Screening crystals of space group P-3m1 for a target density

We are given 11 crystals of space group P-3m1 and wish to find one whose density lies within 0.2 g/cm³ of 4.0 g/cm³. The density is computed for a single candidate at a time, with rev-vdW-DF2 in Quantum ESPRESSO. The table lists the candidates together with their mean atomic masses, which are already known.

```
candidate  mean atomic mass (u)
Sb2Se3                    96.09
Ti3Te2Se4                 79.41
P                         30.97
PdWTe4                   133.44
Al2Ge2O5                  31.02
ZrTeSe                    99.27
TiTeSe                    84.81
In2TeSe                  109.05
HfTeSe                   128.35
SiP                       29.53
WSeS                      98.29
```

Previous results for crystals of space group P-3m1 suggest that a higher mean atomic mass generally accompanies a higher density. The choice of candidate is guided by this.

The search opens with SiP, which gives 2.4 g/cm³.

That is too low, so we turn to a crystal with a higher mean atomic mass: Ti3Te2Se4, whose mean atomic mass is 79.41 u. It gives 5.7 g/cm³.

To bring the value down, we move to Al2Ge2O5, whose mean atomic mass of 31.02 u is lower. Its result is 4.6 g/cm³.

Too high, so a lower mean atomic mass is wanted. We take P (30.97 u), which yields 2.7 g/cm³.

The search closes without a result. Both the rule used to choose candidates and the values computed so far point to a mean atomic mass in the interval from 30.97 u to 31.02 u, and no candidate left untested lies in it. Of the crystals examined, Al2Ge2O5 came closest, at 4.6 g/cm³.